The target is a lattice thermal conductivity at 300 K of 8.25 W/(m K) for ScAuSn (half-Heusler), within 0.04 W/(m K), and the variable to adjust is the pressure. Each run was a calculation with PET-OMat-S in UPET. Because the available runs cover just 0, 0.5, 1 and 1.5 GPa, the question can only be answered to the resolution of these settings.

At 0 GPa, the first calculation gives 7.95 W/(m K).
The first run used the setting at one end of the available range, and the value it gave was too low. This meant that only the settings on one side of it were left to try, so the next run used 1 GPa, which gave 8.55 W/(m K).
A straight line through the last two runs reaches the target at about 0.50 GPa. The nearest available setting is 0.5 GPa, which gives 8.24 W/(m K).
As this falls within the tolerance, no further runs were needed.

For reference, every run is summarised in the following table in the order it was performed.

| pressure (GPa) | lattice thermal conductivity at 300 K (W/(m K)) |
|---|---|
| 0 | 7.95 |
| 1 | 8.55 |
| 0.5 | 8.24 |